The question is which of 8 crystals that contain nitrogen has a Young's modulus of 280.3 GPa, within 9.0 GPa. I calculated candidates one at a time using PET-OMAD-S+D3(BJ) in UPET 0.3.1. Earlier calculations already give the formation energy for all candidates. Here they are:

```
candidate,structure,formation energy (eV/atom)
Sc2AlGaN4,P3m1,-1.4175
ZnSiN2,P3m1,-0.6859
AlAgSi2N4,I-4,-0.9683
AlGaIn4N6,Pm,-0.3344
Y4ScInN6,Cm,-1.6730
ScAlIn2N4,Cm,-0.8292
Sc5AlN6,C2/m,-2.0630
Sc5Al2N7,R-3m,-1.9741
```

Among crystals that contain nitrogen, a higher formation energy has mostly gone with a lower Young's modulus in earlier results, so I let that guide which candidate to try. I began with AlAgSi2N4 and got 247.2 GPa. Below the target, so I went to a lower formation energy. Sc2AlGaN4 (-1.4175 eV/atom) gives 157.9 GPa. For Sc2AlGaN4 the value went the wrong way despite its formation energy. The rule of thumb does not hold every time, and I carried on. Since the result is below the target, I picked Sc5AlN6, with a lower formation energy of -2.0630 eV/atom. Its result is 403.6 GPa. By a straight line through the two latest results, the target lies near a formation energy of -1.7391 eV/atom. So next is Y4ScInN6, at -1.6730 eV/atom: 277.9 GPa. This crystal fits the target within the tolerance, and I stopped the search after four runs.